Here it is shown how the share of Ag replaced by Zn can be found at which the lattice parameter b of Ag3Sb (Pmm2) equals 4.5630 Å to within 0.0100 Å. Each run is a calculation with PBEsol in VASP 6.6.1. Calculations can be run only at the following settings: 0, 4.17, 8.33 and 16.67 %.

To begin with, a calculation is made at 0 %. It gives 4.6937 Å. The first run was made at an end of the range, and the value obtained was too high. Only the settings on one side therefore remain, so 4.17 % is tried next. It gives 4.6393 Å. By a linear estimate through the last two points, about 10.0 % would be needed. The run is therefore made at 8.33 %, the nearest available setting, and gives 4.5907 Å. Moving in the same direction as before, the next run is made at 16.67 %. This is done because the last step went the right way but not far enough. It gives 4.5383 Å. The target of 4.5630 Å lies between the results for the neighbouring settings 8.33 % and 16.67 %, but neither result is within the tolerance. No setting meets the target. The closest is 16.67 %, with 4.5383 Å. A straight line between the two results reaches the target at about 12.7 %.